# Cs2NaBiF6 (Fm-3m): finding the pressure that gives the wanted minimum direct gap

At which pressure does the minimum direct gap of Cs2NaBiF6 (Fm-3m) reach 5.28 eV, within 0.02 eV? I answered this with PBE calculations in the unnamed code. Runs are possible at -2, -1, 0, 0.3, 0.7, 1.5, 3, 5, 7.5 and 10 GPa and at no other settings.

I began with 0 GPa and got 5.16 eV. That is too low, and one run does not show which way to go, so I tried -1 GPa. It gives 5.10 eV. From a linear estimate over the last two runs, the target should be near 2.00 GPa. The nearest setting I can use is 1.5 GPa: 5.23 eV. The linear estimate from the last two points is about 2.46 GPa. I ran the closest available setting, 3 GPa, and got 5.29 eV. The target of 5.28 eV is met within the tolerance, and the search stops.